# Finding a target minimum direct gap among crystals that contain gallium

It is to be determined which of 11 crystals that contain gallium reaches a minimum direct gap of 7.8 eV, with a tolerance of 0.2 eV. The calculations are run one candidate at a time in VASP, with HSEsol. Prior to these calculations, the structures were relaxed with r2SCAN.

The table below gives the known mean atomic mass of every candidate.

\begin{tabular}{lrr}
\hline
candidate & structure & mean atomic mass (u) \\
\hline
YSc2Ga2N5 & R3m & 38.8 \\
Ga2InSb2As & I-4m2 & 95.5 \\
Ba2TaGaO6 & Fm-3m & 62.1 \\
Al2GaB3P6 & P3m1 & 28.5 \\
AlGaSbAs & Pmm2 & 73.3 \\
Na3GaF6 & Fm-3m & 25.3 \\
ScAl3Ga4N8 & Pm & 32.3 \\
GaInP2 & P-4m2 & 61.6 \\
AlGaIn2P4 & Cm & 56.3 \\
AlGa2SbAs2 & P3m1 & 73.0 \\
Sc5GaN6 & C2/m & 31.5 \\
\hline
\end{tabular}

Previous calculations on crystals that contain gallium mostly show a smaller minimum direct gap for those with a higher mean atomic mass. The search was guided accordingly.

For AlGaSbAs, the first candidate, a minimum direct gap of 0.9 eV is calculated.

Too low a value is found, so the search moves to a lower mean atomic mass. For Al2GaB3P6, with 28.5 u, 1.6 eV is obtained.

With the result below the target, Na3GaF6 is calculated next, as its mean atomic mass of 25.3 u is lower. This yields 7.8 eV.

With this, the sought crystal is found, and no further candidates were calculated.